### Finding a target formation energy among crystals that contain zirconium

We search 12 crystals that contain zirconium for one whose formation energy equals -1.2535 eV/atom within 0.0500 eV/atom. Each candidate in turn gets a calculation with r2SCAN in VASP.

We know the mean nearest-neighbour distance of each candidate from earlier calculations, and the table shows these values.

```
candidate      structure  mean nearest-neighbour distance (Å)
LuYZrTa             Pmm2                               3.0958
ZrTa7Si8            Pmmm                               2.5952
ZrRu2Sn          Heusler                               2.7882
ZrHfRu4Si4        P4/mmm                               2.4855
Zr2SiGe3              C2                               2.7112
ZrBN2Cl            I-4m2                               1.7950
ZrTaN               P31m                               2.1995
ZrAlAu      half-Heusler                               2.7236
Zr6CO               P312                               2.2786
ZrAlNi             P-62m                               2.5709
ZrHf5N6             C2/m                               2.2356
ZrHfW2C4            C2/m                               2.2184
```

Earlier results for crystals that contain zirconium show that those with a larger mean nearest-neighbour distance mostly have a higher formation energy, and this guides the choice of the next candidate.

1. A first calculation for ZrHfRu4Si4 yields -0.8082 eV/atom.
2. Since the value is too high, we choose ZrHfW2C4, with a smaller mean nearest-neighbour distance of 2.2184 Å. The calculation gives -0.5564 eV/atom.
3. Here the rule of thumb fails: ZrHfW2C4 moves away from the target, which shows that the mean nearest-neighbour distance is only part of the picture. Since the value is too high, we choose ZrBN2Cl, with a smaller mean nearest-neighbour distance of 1.7950 Å. The calculation gives -1.3934 eV/atom.
4. The value falls short, so the search moves to a larger mean nearest-neighbour distance. ZrTaN, at 2.1995 Å, returns -1.2261 eV/atom.

This crystal is therefore the one the search looks for.